## Looking through crystals that contain silicon for a wanted band gap

Aim: among 10 crystals that contain silicon, find one with a band gap of 4.27 eV (tolerance 0.10 eV). Each candidate is calculated in turn with LDA, using VASP. The crystal structures used here come from relaxations done with PBE.

The table gives the mean atomic mass of every candidate, already known before the search.

```
candidate	mean atomic mass (u)
Si3SnO8 (Immm)	28
SrCa2MgSi2 (Pmc2_1)	41
CoPtSiGe (P2_1)	89
TiNi6SiGe5 (P-6m2)	61
Ni3IrSi4 (Pm)	60
LuTaSi2O8 (I-4m2)	45
SiGeSnN4 (Cm)	39
HfTa2SiC2 (P3m1)	99
WMoSi3Ge (Amm2)	73
Si2GeO6 (C222)	25
```

Earlier results for crystals that contain silicon show that those with a higher mean atomic mass mostly have a smaller band gap. Used this to choose the next candidate.

1. Began with SrCa2MgSi2 and got 0.21 eV.
2. That is below the target. Moved to a lower mean atomic mass with Si2GeO6, at 25 u. Result: 4.32 eV.

This crystal meets the target of 4.27 eV. Search ended after two runs.